We want to find the biaxial strain in the (0001) plane at which GaBP2 (P3m1) has a mean nearest-neighbour distance of 2.1036 Å, give or take 0.0010 Å. To find it, we run PW91 calculations in GPAW 26.7.0. The available settings are limited to -1, 0, +1 and +2 %.

The first run, at 0 %, gives 2.0961 Å. Our current value is too low, and stretching a crystal usually moves its atoms apart. The search therefore moves to +2 %, which gives 2.1119 Å. From a straight line through the previous two runs, the estimate is about +0.9 %. The next run is at +1 %, as near to it as we can get, giving 2.1040 Å. This is close enough to the target, and no further runs are needed.